This entry searches 8 crystals of space group P4mm for one with a minimum direct gap of 2.509 eV, allowing 0.030 eV. I calculate candidates in turn with MS2, using VASP 6.6.1. All structures had first been relaxed using PBEsol. For all candidates the mean atomic mass is known in advance:

```
candidate  mean atomic mass (u)
ZrTiPb2O6                 64.95
Ca2ZrTiO6                 31.52
BaSrTi2O6                 41.67
PbTiO3                    60.61
Sr2ZrTiO6                 41.03
CaSc2Sn2                  73.48
Ba2ZrTiO6                 50.97
BaHfCl2O2                 69.79
```

Earlier results for crystals of space group P4mm show that those with a higher mean atomic mass mostly have a smaller minimum direct gap. This guides the choice of the next candidate. Starting with Ca2ZrTiO6, the minimum direct gap is 3.473 eV. Too high, so I pick Ba2ZrTiO6, whose mean atomic mass is higher at 50.97 u. Its result is 2.804 eV. A linear estimate from the last two results gives a mean atomic mass of about 59.55 u. The closest remaining candidate is PbTiO3 (60.61 u). Its result is 2.495 eV. With this, the crystal that meets the target of 2.509 eV is found, and the search ends.